Calculations with PBE in VASP were used to find the strain along [110] under uniaxial stress giving NbAsO5 (P4/nmm) a volume per atom of 13.587 Å³, within 0.005 Å³. The set of settings was fixed in advance at -2, -1, 0, +1 and +2 %, so runs could be made at these values only.

The first run, at 0 %, gave 13.573 Å³. With the value so far too low, the search moved to the side indicated by the physics, because stretching a crystal usually gives it more volume. The run at +1 % gave 13.599 Å³. No setting met the tolerance. The target of 13.587 Å³ lay between the results for the neighbouring settings 0 % and +1 %, but neither was close enough. The closer of the two was +1 %, with 13.599 Å³. A straight line between the two results reached the target at about +0.5 %.